At what biaxial strain in the (110) plane does the density of CuPd (CsCl type) come to 10.680 g/cm³, within a tolerance of 0.030 g/cm³? Calculations with PBEsol in the unnamed plane-wave code are used to find out. For this question the available runs cover -1.5, 0, +1.5 and +3 % only.

At +3 %, the starting point, the calculation yields 10.521 g/cm³. So far the result is too low. It is known that stretching a crystal usually lowers its density, so 0 % is the natural next step, and it gives 10.867 g/cm³. Taking a straight line through the previous two runs, the target falls at about +1.6 %, and the closest setting that can be used, +1.5 %, produces 10.688 g/cm³. The value is close enough to the target of 10.680 g/cm³, which ends the search after three runs.

For reference, every run mentioned so far appears below, in the sequence in which it was performed.

```
strain (%),density (g/cm³)
3,10.521
0,10.867
1.5,10.688
```